# Matching a wanted lattice parameter a within crystals with the zinc-blende structure

Which of 14 crystals with the zinc-blende structure has a lattice parameter a of 6.234 Å, within 0.060 Å? I worked through them one at a time with SevenNet-0 calculations in SevenNet.

The table below gives the known mean atomic mass of each candidate.

| candidate | mean atomic mass (u) |
|---|---|
| InP | 72.90 |
| SiSn | 73.40 |
| GaSb | 95.74 |
| MgO | 20.15 |
| NbC | 52.46 |
| ZnS | 48.72 |
| TaGe | 126.79 |
| LiCl | 21.20 |
| CdO | 64.20 |
| MoC | 53.98 |
| BAs | 42.87 |
| GaSi | 48.90 |
| MgTe | 75.95 |
| RbF | 52.23 |

Among crystals with the zinc-blende structure, a higher mean atomic mass has mostly gone with a larger lattice parameter a in earlier results. I relied on that when picking candidates. I started with BAs, which gives 4.816 Å. To bring the value up, GaSb is chosen for its higher mean atomic mass (95.74 u). Result: 6.218 Å. So this is the crystal I was looking for.